Among 10 crystals that contain nitrogen, we look for one with a Drude plasma energy of 3.294 eV within 0.100 eV. r2SCAN calculations in the unnamed plane-wave code handle one candidate after the other. Earlier calculations supply these values of the Fermi velocity for the candidates:

\begin{tabular}{lrr}
\hline
candidate & structure & mean Fermi velocity (×10⁵ m/s) \\
\hline
Ca2N & R-3m & 5.228 \\
VWCN & P3m1 & 2.953 \\
Al2PN & R-3m & 8.283 \\
Mo2PN & P-6m2 & 4.158 \\
LaZrN2 & R-3m & 7.373 \\
ScTiN2 & R-3m & 5.815 \\
HfNbCN & P4/mmm & 8.002 \\
Nb2AlN & R-3m & 2.783 \\
AlBPN & Pmm2 & 8.485 \\
ZrNbCN & P3m1 & 4.881 \\
\hline
\end{tabular}

In earlier results, crystals that contain nitrogen whose Fermi velocity is higher mostly show a Drude plasma energy that is higher. The choice of candidates relies on this.

1. For LaZrN2, the first candidate, the calculation yields 5.381 eV.
2. Too high, so we choose ZrNbCN, whose Fermi velocity is lower at 4.881 ×10⁵ m/s. Its result is 3.310 eV.

This is the crystal the search looks for, so the search stops.